The search concerns 14 crystals that contain oxygen. The aim is to find one with a minimum direct gap of 1.753 eV ± 0.090 eV, calculating the candidates one at a time with PBE in Quantum ESPRESSO. Earlier calculations provide the following formation energy for the candidates.

```
candidate    structure  formation energy (eV/atom)
Zr6TiGeO16          C2                      -3.144
NaLiTa2O6         Amm2                      -2.625
AlInAg2O4        P-6m2                      -1.405
Mg2Zr3O8        P6_3mc                      -3.082
Ba3ZrHfSnO9       Amm2                      -2.914
Ba2TaBiO6         C2/m                      -2.523
Zr2HfSiO8        P-4m2                      -2.935
Sr2ZrHfO6        Fm-3m                      -3.299
Cs2BiAsO4           C2                      -1.362
La2TiPbO6          R-3                      -2.763
ZrGe2SnO6        Fm-3m                      -1.531
HfSi2SnO8           P3                      -2.453
WPb2O5            Pnma                      -1.663
Zn3P2O8           C2/c                      -1.929
```

Earlier results for crystals that contain oxygen show that those with a higher formation energy mostly have a smaller minimum direct gap. This guides the choice.

The calculation for NaLiTa2O6, the first candidate, yields 2.943 eV. The result exceeds the target. The next candidate should have a higher formation energy, and WPb2O5, at -1.663 eV/atom, is chosen. It yields 1.790 eV. This crystal is the one sought, and the search ends.